Which of 13 sheets that contain tellurium has a work function of 4.806 eV, within 0.020 eV? We calculate the work function one candidate at a time with LDA in SIESTA 5.4.2. For each candidate, the mean nearest-neighbour distance is known from earlier calculations and is shown below.

| candidate | form | mean nearest-neighbour distance (Å) |
|---|---|---|
| ReTe2 | single layer | 2.6877 |
| NbCrTe4 | single layer | 2.6915 |
| ZrTiTe4 | 3 layers | 2.7787 |
| ZrSiTe | single layer | 2.7545 |
| ZrTeSe | single layer | 2.7326 |
| ReTeSe | single layer | 2.5968 |
| HfSiTe | single layer | 2.7271 |
| PtTe | single layer | 2.6138 |
| ZrSnTe4 | single layer | 2.8830 |
| TiSiTe | single layer | 2.6384 |
| NiTe | 3 layers | 2.4727 |
| SiSnTe | single layer | 2.8837 |
| HfTiTe2Se2 | single layer | 2.6343 |

For sheets that contain tellurium, earlier results link a larger mean nearest-neighbour distance to a larger work function in most cases. Candidates are picked with this in mind. First, ReTeSe: the result is 4.561 eV. The value is short of the target, so we pick ReTe2, whose mean nearest-neighbour distance is larger at 2.6877 Å. The calculation gives 3.918 eV. Against the rule of thumb, ReTe2 took the value further from the target. The mean nearest-neighbour distance alone does not decide the outcome, and we go on. Since the value is below the target, we turn to SiSnTe, with a larger mean nearest-neighbour distance of 2.8837 Å. It returns 5.088 eV. Linear estimate from the last two results: a mean nearest-neighbour distance of about 2.8365 Å. The nearest remaining candidate, ZrSnTe4 at 2.8830 Å, gives 5.334 eV. Contrary to the rule of thumb, the result for ZrSnTe4 is further from the target. So the mean nearest-neighbour distance does not fully determine the outcome. The search goes on. Since the value is above the target, we turn to HfSiTe, with a smaller mean nearest-neighbour distance of 2.7271 Å. It returns 4.915 eV. From the last two results, a linear estimate points to a mean nearest-neighbour distance of roughly 2.6865 Å. Among those left, NbCrTe4 is closest with 2.6915 Å. It returns 4.803 eV. That meets the target of 4.806 eV within the tolerance. The search ends here, after six runs.